### Search over pressure for a target change in volume per atom of Ba2LaCu3O7 (Pmmm)

The question is which pressure brings the change in volume per atom of Ba2LaCu3O7 (Pmmm) to −6.9 % within 0.2 %. It is answered by runs with PET-OMAD-S in UPET. Runs are possible only at 2.5, 5, 7.5 and 10 GPa.

The first run is at 2.5 GPa and gives −2.1 %.

The first run used an end setting. Its result is too high. So the remaining candidates all lie on one side. The run at 5 GPa comes next. It yields −3.9 %.

A straight line through the last two runs reaches the target near 9.2 GPa. The nearest available setting is 10 GPa, which gives −7.0 %.

This matches the target of −6.9 % within the tolerance. The search stops here.